The search covers 11 films with (010) faces that contain tellurium. Goal: a work function of 4.352 eV, within 0.030 eV. Each candidate is run separately with PBEsol in GPAW 26.7.0.

Earlier calculations give the mean nearest-neighbour distance of each candidate:

```
candidate          crystal structure                   film  mean nearest-neighbour distance (Å)
Pt2Te3Se(010)                     Cm                  6.0 Å                                2.556
AgIrTe4(010)                  P2_1/c                 13.2 Å                                2.647
FeTe2(010)                      Pnnm                  9.2 Å                                2.495
Sn3Te2Se(010)                   C2/m                  6.6 Å                                2.979
TaTe2(010)                      C2/m                  7.2 Å                                2.640
Ge2BiSbTe5(010)                   Cm                  9.1 Å                                2.800
Al2GaInTe3Se(010)               Immm                  8.8 Å                                2.817
CrCdTe2(010)                     R3m                  6.7 Å                                2.661
Ge2Sb2Te5(010)                    Cm                  9.0 Å                                2.809
Ta2GeTe(010)                    Imm2                  5.4 Å                                2.651
Fe3Te4S2(010)                      –  9 Å, S at the surface                                2.354
```

In earlier results on films with (010) faces that contain tellurium, mean nearest-neighbour distances and work functions mostly move in opposite directions: a larger mean nearest-neighbour distance, a smaller work function. That guides the choice.

Starting with Sn3Te2Se(010) gives 4.204 eV.

Below target, so Al2GaInTe3Se(010) is chosen for its smaller mean nearest-neighbour distance of 2.817 Å. It yields 4.343 eV.

Done in two runs: this crystal is the one that was looked for.